## Screening crystals of space group Cmmm for a chosen formation energy

Using PBE in VASP 6.6.1, we calculate the formation energy of 11 crystals of space group Cmmm one at a time until we find one that reaches -0.915 eV/atom within 0.080 eV/atom.

From earlier calculations we already know the mean nearest-neighbour distance of each candidate, as listed in the following table.

| candidate | mean nearest-neighbour distance (Å) |
|---|---|
| SiGeSn2O8 | 1.88 |
| HfSi2SnO8 | 1.86 |
| K4NaAgCl6 | 2.90 |
| Al2GaCo2Pt | 2.51 |
| YRu2ReSi2 | 2.56 |
| Fe4Co3Pt | 2.48 |
| VCrS4 | 2.31 |
| MgZnCl4 | 2.46 |
| Nb8N5 | 2.18 |
| TiTaO4 | 2.02 |
| W2SeO9 | 1.87 |

Since earlier results for crystals of space group Cmmm mostly pair a larger mean nearest-neighbour distance with a higher formation energy, we can use the mean nearest-neighbour distance to steer the search among these candidates.

The first candidate is Al2GaCo2Pt, and the calculation gives a formation energy of -0.560 eV/atom.

Since the result is too high, VCrS4 comes next. Its mean nearest-neighbour distance of 2.31 Å is smaller. The calculation gives -0.590 eV/atom.

As the last result is too high, we pick Nb8N5, whose mean nearest-neighbour distance of 2.18 Å is smaller, and find -0.935 eV/atom.

Since this is within the tolerance of the target, this crystal is the one we were looking for.